The task is to find the strain along [110] under uniaxial stress at which the maximum zone-centre phonon frequency without LO shift of Si (I4_1/amd) reaches 313.43 cm⁻¹, within 2.00 cm⁻¹, using r2SCAN calculations in VASP. The available settings were limited to -2.4, -1.2, 0, +1.2 and +2.4 %.

At 0 %, the first run yields 323.62 cm⁻¹. This is too high, and one run does not show which way to go, so a second run is made at +1.2 %. It gives 313.00 cm⁻¹. With this value inside the tolerance, the search stops after two runs.